Search among crystals of three elements for a target minimum direct gap

From a set of 14 crystals of three elements, a crystal with a minimum direct gap of 0.44 eV, allowing a deviation of 0.06 eV, is to be found. Each candidate is calculated individually in ABINIT at the LDA level. Below, each candidate is listed with its mean nearest-neighbour distance from earlier calculations.

<table>
<tr><th>candidate</th><th>structure</th><th>mean nearest-neighbour distance (Å)</th></tr>
<tr><td>YGa5N6</td><td>P3m1</td><td>1.9512</td></tr>
<tr><td>Al4GaAs5</td><td>Imm2</td><td>2.4325</td></tr>
<tr><td>SnSeS</td><td>P3m1</td><td>2.6196</td></tr>
<tr><td>ZrSi3O8</td><td>P2/m</td><td>1.7985</td></tr>
<tr><td>Ga4As3P</td><td>P-43m</td><td>2.3804</td></tr>
<tr><td>LiBeSb</td><td>P4/nmm</td><td>2.5951</td></tr>
<tr><td>InBN2</td><td>I-42d</td><td>1.7343</td></tr>
<tr><td>Mg3AsN</td><td>Pm-3m</td><td>2.2525</td></tr>
<tr><td>Al4SbAs3</td><td>I-42m</td><td>2.4616</td></tr>
<tr><td>HfGeO4</td><td>Cmmm</td><td>1.9161</td></tr>
<tr><td>KZnAs</td><td>P6_3/mmc</td><td>2.7377</td></tr>
<tr><td>ZrSnO3</td><td>cubic perovskite</td><td>2.2182</td></tr>
<tr><td>BPO4</td><td>I-4</td><td>1.4635</td></tr>
<tr><td>TaAlPt</td><td>half-Heusler</td><td>2.5818</td></tr>
</table>

Earlier results for crystals of three elements show that those with a larger mean nearest-neighbour distance mostly have a smaller minimum direct gap. This is used to guide the choice of candidates.

The search starts with Mg3AsN, which gives 1.59 eV. The last result exceeds the target. A candidate with a larger mean nearest-neighbour distance is therefore calculated: Al4SbAs3 (2.4616 Å), which yields 1.03 eV. A linear estimate from the last two results places the target near a mean nearest-neighbour distance of 2.6819 Å. The closest remaining candidate is KZnAs, at 2.7377 Å, which yields 0.46 eV. The target is thereby met within the tolerance, and this crystal is taken as the one looked for.